Objective: a density of 6.53 g/cm³ ± 0.01 g/cm³ for Cu3Se2 (P-42_1m), reached by adjusting the biaxial strain in the (001) plane. Method: PBE, run in the unnamed plane-wave code. Runs can only be made at the following settings: -1, 0, +1 and +2 %.

The initial calculation is made at +2 % and returns 6.38 g/cm³.

The result so far is too low, and stretching a crystal usually lowers its density. On that basis the search continues with 0 %, which returns 6.48 g/cm³.

The last two runs, joined by a straight line, point to roughly -1.0 %. Run at -1 %: 6.53 g/cm³.

The search ends here, since the result is close enough to the target. Total: three runs.